Screening crystals of space group I4_1/amd for a specified minimum direct gap

Of 12 crystals of space group I4_1/amd, which reaches a minimum direct gap of 1.229 eV, within 0.100 eV? Calculations with r2SCAN in GPAW 26.7.0 answer this, one candidate at a time.

Earlier calculations give the mean nearest-neighbour distance for each candidate, as follows.

```
candidate  mean nearest-neighbour distance (Å)
YVSe4                                   2.3701
TiO2                                    1.9370
ZrO2                                    2.0673
HfTiO4                                  1.8503
LuVO4                                   1.7962
CaCu2O2                                 1.9364
CdFe2O4                                 2.0536
HfSiSe4                                 2.3515
MgZnO2                                  2.1020
HfZnN2                                  2.1831
GeO2                                    1.8718
HfSiS4                                  2.2071
```

The choice is guided by earlier results for crystals of space group I4_1/amd: a larger mean nearest-neighbour distance usually comes with a smaller minimum direct gap.

HfTiO4 is calculated first and gives 4.087 eV.

This is too high, so the next candidate has a larger mean nearest-neighbour distance: HfZnN2, with 2.1831 Å. It gives 2.231 eV.

The last two results, joined by a straight line, suggest a mean nearest-neighbour distance of about 2.3628 Å. The nearest candidate still available is YVSe4 at 2.3701 Å. It gives 0.649 eV.

Drawing a straight line through the two most recent results points to a mean nearest-neighbour distance of roughly 2.3015 Å. Among the candidates left, HfSiSe4 lies closest, at 2.3515 Å, and its calculation returned 1.284 eV.

The result is within the tolerance. This crystal is the one sought, found after four runs.